# Screening crystals of three elements for a target band gap

The task is to find, among 13 crystals of three elements, one whose band gap is 1.38 eV within 0.20 eV. Calculations use mBJ in VASP, one crystal at a time. The geometries come from an earlier relaxation with LDA. The candidates and their known mean atomic masses:

```
candidate  structure  mean atomic mass (u)
Hg3SeS2         P3m1                   124
Zn4CdS5        I-4m2                    53
Si2GeN4       P2_1/m                    26
LiNbO3          R-3c                    30
PbTiO3        I4/mcm                    61
Na2SeO4         Fddd                    27
CdCuF4        P4/mmm                    42
W2MoSn6         C222                   131
Mg3Zn5O8          Pm                    33
AgNO3           R-3c                    34
TiSi4C5          R3m                    22
GaCuO2      P6_3/mmc                    41
Hg2GeSe4         I-4                   113
```

Earlier results show a pattern for crystals of three elements. Those with a higher mean atomic mass mostly have a smaller band gap, which guides the next pick.

Calculated first, TiSi4C5 has a band gap of 1.61 eV. Above the target. A higher mean atomic mass is tried with Na2SeO4 (27 u), which gives 6.84 eV. Against the rule of thumb, Na2SeO4 moved the result away from the target, so mean atomic mass alone does not decide. The search continues. Since the result is too high, the next candidate should have a higher mean atomic mass. We take W2MoSn6 (131 u) and get 0.25 eV. Joining the last two results by a straight line points to a mean atomic mass of about 113 u. Among the rest, Hg2GeSe4, at 113 u, is closest. Its result is 1.18 eV. That matches the target of 1.38 eV, so this is the crystal sought. The search ends after four runs.